This memo records a search for the pressure at which Co2CuPtO4 (P2/c) reaches a lattice parameter b of 5.613 Å, give or take 0.003 Å. All runs use r2SCAN in VASP. I can run the calculation at 0, 2, 4 and 6 GPa and at no other setting.

At 0 GPa the result is 5.634 Å. Status: the value is too high. From physics, pressure usually shortens the lattice parameters. I therefore ran 4 GPa next, which returned 5.590 Å.

A linear estimate from the last two points puts the target near 1.9 GPa. I ran the closest setting, 2 GPa, and got 5.612 Å. That meets the target within tolerance. I ended the search after three runs.

The complete run log, in order of execution, is as follows.

```
pressure (GPa)  b (Å)
0               5.634
4               5.590
2               5.612
```